The question here is which biaxial strain in the (111) plane brings the maximum atomic spin moment of YCo2 (cubic Laves) to 0.916 μB, within 0.010 μB. We answer it with PBEsol calculations in VASP. Runs are possible at -1.6, -0.8, 0, +0.8 and +1.6 %, and at no other settings.

To begin with, a run at 0 % gives 0.980 μB. That lies above the target. To see which way to go, a second run is made at +1.6 %, and it gives 1.150 μB. A linear estimate from the last two runs points to about -0.60 %. The nearest setting we can use is -0.8 %, and it gives 0.961 μB. The linear estimate from the last two runs is about -1.37 %. The nearest setting to that is -1.6 %, and the run there gives 0.914 μB. This is close enough to the target of 0.916 μB, and the search stops.